Question: at which biaxial strain in the (001) plane does the density of Li4Nb4SO7 (Cm) reach 5.401 g/cm³, within 0.010 g/cm³? I answer it with PBEsol calculations in VASP 6.6.1. The settings available to me are 0, +0.75, +1.5 and +2.25 %, and no others.

The first setting I try is 0 %. Result: 5.502 g/cm³.
The value so far is too high. Since stretching a crystal usually lowers its density, I moved to +1.5 %, which gives 5.373 g/cm³.
The target is bracketed by 0 % and +1.5 %. Next run at +0.75 %: 5.437 g/cm³.
No setting reaches 5.401 g/cm³ within the tolerance. The neighbouring settings +0.75 % and +1.5 % give results on either side of it, but neither is close enough. The closest is +1.5 %, at 5.373 g/cm³. A straight line between the two results reaches 5.401 g/cm³ at about +1.17 %.